The task is to find the biaxial strain in the (11-20) plane at which SiO2 (P6_222) has a minimum direct gap of 6.014 eV, to within 0.010 eV. Each run uses revPBE in SIESTA 5.4.2. Before these calculations, all structures were relaxed with a different method, PBE. Runs can only be done at -0.8, 0, +0.8 and +1.6 %. Nothing in between is available.

At 0 %, the first calculation yields 5.954 eV. This is too low, and a single run does not show which way to go. A second run at -0.8 % gives 6.019 eV.

That is close enough to the target of 6.014 eV, so the search stops here after two runs. Linear interpolation between the runs places an exact 6.014 eV near -0.738 %.